Finding the isotropic strain that gives AgCl (rock salt) a chosen shortest interatomic distance

Calculations with PBE in the unnamed code are used to find out at which isotropic strain the shortest interatomic distance of AgCl (rock salt) equals 2.780 Å, within 0.004 Å. Only the following settings are available for runs: -1, 0, +0.5 and +2 %.

At 0 %, the starting point, the result is 2.806 Å. The value so far is too high. Since stretching the lattice lengthens the bonds, the next setting should be -1 %. The run at -1 % gives 2.778 Å. We have reached the target of 2.780 Å within the tolerance, which ends the search. Between the runs, interpolation puts the exact target of 2.780 Å at about -0.929 %.